Which strain along [100] under uniaxial stress gives MgZnCu (Imma) a mean nearest-neighbour distance of 2.583 Å, within 0.001 Å? This is found by calculation, with LDA in GPAW 26.7.0. The choice is restricted to 0, +1.2, +2.4 and +3.6 %.

A first run is made at 0 %. It gives 2.591 Å. +2.4 % comes next and gives 2.583 Å. The opening run, made at the end of the range, came out too high, which left only one direction to search. The result is within the tolerance. The search is complete after two runs.